**Tuning the density of CeSb (rock salt) by biaxial strain in the (001) plane**

For CeSb (rock salt), which biaxial strain in the (001) plane gives a density of 6.501 g/cm³ within 0.020 g/cm³? Calculations with SevenNet-0 in SevenNet decide. Given: calculations can be carried out at -2, -1, 0, +1 and +2 % and at no intermediate or further setting.

At 0 %, the first run gives 6.720 g/cm³. The value so far is too high. Since stretching a crystal usually lowers its density, the next setting is +1 %, on the side this indicates. It gives 6.614 g/cm³.

The last two runs, joined by a straight line, put the target near +2.1 %. Run at +2 %, the closest available: 6.509 g/cm³. This is within the tolerance, and the search ends.